Identifying a crystal among crystals that contain antimony with a required density of states near the Fermi level

The aim is to find, among 8 crystals that contain antimony, a crystal whose density of states near the Fermi level is 0.47 states/eV per atom to within 0.02 states/eV per atom. Candidates are calculated one after another using optB88-vdW in VASP. All calculations start from geometries previously relaxed with r2SCAN. The mean atomic mass of each candidate is already known and is listed below.

| candidate | mean atomic mass (u) |
|---|---|
| Cu3SbTe4 (I-42m) | 103 |
| CdSb (P4/mmm) | 117 |
| Cu3SbSe4 (I-42m) | 79 |
| AlGa4Sb4N (R3m) | 81 |
| SrCaCd4Sb4 (C2/m) | 106 |
| GaSb (P4/mmm) | 96 |
| InSb (P4/mmm) | 118 |
| BSi2Sb (I-42d) | 47 |

In earlier results for crystals that contain antimony, the mean atomic mass and the density of states near the Fermi level mostly rise together, so that a higher mean atomic mass tends to accompany a higher density of states near the Fermi level. This informs the choice of candidate. Cu3SbTe4 is calculated first. Its density of states near the Fermi level is 0.37 states/eV per atom. The last value being too low, CdSb follows, with a higher mean atomic mass of 117 u. It returns 0.47 states/eV per atom. This crystal therefore meets the requirement, and the search concludes after two runs.